At which pressure does the lattice parameter c of SiSn2C (R3m) come to 20.803 Å, within 0.020 Å? We answer this with calculations using LDA in CP2K 2026.2. Runs are possible only at 0, 2, 4 and 6 GPa, and the search therefore stays within this set.

At 4 GPa, the first calculation yields 20.486 Å. So far the value is too low. We know that pressure usually shortens the lattice parameters. The next run therefore uses 0 GPa and returns 20.806 Å. The target is met at 0 GPa, with 20.806 Å. In total we use two runs.